Progress on matching a set volume per atom among crystals that contain sodium

We set out to find which of 15 crystals that contain sodium has a volume per atom of 15.8 Å³, within 0.9 Å³, calculating the volume per atom with r2SCAN in VASP 6.6.1 for one candidate at a time. Below, each candidate appears with its mean atomic mass, which was available from the outset.

```
candidate           mean atomic mass (u)
NaGe2 (CdI2 type)                     56
Na2TaNbO6 (P4/mmm)                    42
NaNb2BiO6 (Fm-3m)                     51
Na3Sb (Fm-3m)                         48
KNaF2 (R-3m)                          25
Cs3NaH4 (Pmmm)                        53
KNaH2Se2 (Pm)                         37
NaHg (R-3m)                          112
Cs2NaBiI6 (P4/mmm)                   126
NaNb4O5F (P4/mmm)                     45
NaLiSO (P3m1)                         19
K5NaSe3 (P-62m)                       51
NaPbSb (P4/nmm)                      117
Na2PbPBr (Cmmm)                       73
NaLiSe2 (P6_3/mmc)                    47
```

Among crystals that contain sodium, a higher mean atomic mass has generally gone together with a larger volume per atom in earlier results, so the search was steered accordingly.

We began with Na2PbPBr and obtained a volume per atom of 28.7 Å³. The result was too high. We therefore chose a candidate with a lower mean atomic mass, KNaH2Se2 with 37 u, and obtained 22.8 Å³. Since the value lay above the target, the next candidate was NaLiSO, which has a lower mean atomic mass of 19 u, and its calculation returned 16.4 Å³. With this result the sought crystal had been found, and no further candidates were examined.